The question is at which pressure the minimum direct gap of GaN (zinc blende) reaches 2.14 eV, within 0.01 eV. Calculations with r2SCAN in GPAW provide the answer. Only the settings 0, 2, 4, 6 and 8 GPa can be examined, as the runs are restricted to these values.

The search begins at 8 GPa, where the value is 2.39 eV. With the first run placed at one end of the range of settings and its result too high, the remaining candidates all lay on one side, and the following run, at 6 GPa, gave 2.33 eV.

A linear estimate based on the two most recent runs places the target near -0.3 GPa, so the next calculation is made at 0 GPa, the closest available setting. It yields 2.14 eV. This is close enough to the target of 2.14 eV, and the search ended after three runs.